Searching among crystals that contain selenium for a target Debye temperature

Among 11 crystals that contain selenium, we look for a Debye temperature of 359.2 K, allowing a tolerance of 8.0 K. The Debye temperature is computed with MACE-MPA-0+D3(BJ) in MACE, one candidate at a time.

Earlier calculations provide the volume per atom for every candidate. These values are collected below.

| candidate | structure | volume per atom (Å³) |
|---|---|---|
| NaAl2AgSe4 | I-4 | 24.86 |
| Mg3SeO6 | R-3 | 10.36 |
| Zn2Cd2TeSe2S | P3m1 | 26.29 |
| Li4Ga3InSe8 | R3m | 23.52 |
| CdSe | zinc blende | 28.94 |
| CdHgTeSe | P3m1 | 32.33 |
| Mg3Zn2Se5 | I4/mmm | 19.35 |
| Sn2SeS3 | R-3m | 23.49 |
| MgCd3Se2S2 | Cmm2 | 26.32 |
| Sc2Se3 | C2/m | 23.36 |
| Cd4TeSe2S | Cm | 29.45 |

Among crystals that contain selenium, a larger volume per atom has mostly gone together with a lower Debye temperature in earlier results, and the choice of candidates is guided by this. The search begins with Sc2Se3. Its Debye temperature is 288.1 K. With the result below the target, we continue with Mg3Zn2Se5, whose volume per atom is smaller at 19.35 Å³. It gives 364.2 K. With this result, the crystal sought has been found, after two runs in total.